Calculations with PET-OMAD-S in UPET are used to find the biaxial strain in the (110) plane at which WO3 (ReO3 type) has a mean nearest-neighbour distance of 1.873 Å, within 0.002 Å. The workflow accepts -3, -2, -1 and 0 % as settings and no others.

The initial run is made at -1 % and gives 1.892 Å.

The result is too high, and because stretching a crystal usually moves its atoms apart, the search moves to -2 %. This run gives 1.882 Å.

The last two runs define a straight line that meets the target at about -2.9 %. The nearest possible setting, -3 %, yields 1.872 Å.

The run at -3 %, with 1.872 Å, meets the target of 1.873 Å. In total the search needed three runs.